Which biaxial strain in the (10-10) plane brings ZnAlAsS (R3m) to the set band gap

The question is at which biaxial strain in the (10-10) plane the band gap of ZnAlAsS (R3m) comes to 2.229 eV, within 0.020 eV. It is settled by MGGAC calculations run in VASP 6.6.1. Before these runs, all structures were relaxed using r2SCAN. Possible settings: 0, +1, +2 and +3 % only.

Run one is at 0 % and gives 2.493 eV.

First run at an end of the range: too high. Remaining settings all lie on one side, and +2 % is next, with 2.241 eV. The search ends with this run, as the result lies within the tolerance.